Among 11 crystals that contain gallium, which one has a minimum optical phonon frequency equal to 43.14 cm⁻¹, to within 4.00 cm⁻¹? We answer this by calculating the minimum optical phonon frequency of candidates in turn, using MACE-MPA-0 in MACE.

For each candidate the bulk modulus has been calculated before, and the values are listed in the table.

| candidate | bulk modulus (GPa) |
|---|---|
| Cr6AlGa (Pm-3) | 181.85 |
| Mn2GaCo4Si (R-3m) | 185.91 |
| AlGaBAs3 (C222_1) | 74.72 |
| GaIn2Sb3 (P-3m1) | 46.97 |
| AlGaBi2 (Pmc2_1) | 44.35 |
| GaBO3 (R-3c) | 184.58 |
| NbGaO4 (I-4m2) | 165.11 |
| Ga5InAs3P3 (Pm) | 70.65 |
| AlGa2InSb4 (Cm) | 47.41 |
| GaIn2Cu3O6 (C2/m) | 122.18 |
| Ga3BP2N2 (P-4m2) | 92.92 |

Earlier results for crystals that contain gallium show that those with a higher bulk modulus mostly have a higher minimum optical phonon frequency. We use this to guide the choice.

Starting with Cr6AlGa, the calculation gives 147.91 cm⁻¹. That is too high, so we turn to a crystal with a lower bulk modulus: Ga5InAs3P3, whose bulk modulus is 70.65 GPa. It gives 56.00 cm⁻¹. A linear estimate from the last two results points to a bulk modulus of roughly 55.09 GPa. Among those not yet tried, AlGa2InSb4 lies nearest with 47.41 GPa, and we obtain 41.60 cm⁻¹. With this result we have found the crystal sought, and the search ends.